**Looking for the right minimum optical phonon frequency among crystals of space group P3m1**

We are looking for a crystal with a minimum optical phonon frequency of 149 cm⁻¹, within 5 cm⁻¹, among 13 crystals of space group P3m1. The minimum optical phonon frequency of each candidate is calculated with LDA in VASP, one by one. The table below collects the bulk modulus of each candidate, taken from earlier calculations.

```
candidate    bulk modulus (GPa)
Cd6TeSe3S2                   58
Sc2Al3GaN6                  251
HfMoCN                      319
B6Sb5P                      117
GaB2SbAs2                   102
Al3SbAsP                     70
Al5Ni2Cu2Pt                 145
Al2InP3                      83
Al2CS                       101
Hg6TeSe3S2                   57
Ga3SbAsP                     70
B3SbAsP                     138
Al2GaSbP2                    73
```

Among crystals of space group P3m1, a higher bulk modulus has mostly gone together with a higher minimum optical phonon frequency in earlier results. That helps decide which candidate to try.

1. First up is Al2InP3, and its minimum optical phonon frequency is 64 cm⁻¹.
2. That falls short of the target, which points to a higher bulk modulus. The choice is Sc2Al3GaN6, with a bulk modulus of 251 GPa, and it comes out at 105 cm⁻¹.
3. The result is below the target, so we turn to a crystal with a higher bulk modulus, namely HfMoCN (319 GPa), which gives 150 cm⁻¹.

With this result, the search is over: this is the crystal we wanted, found after three runs.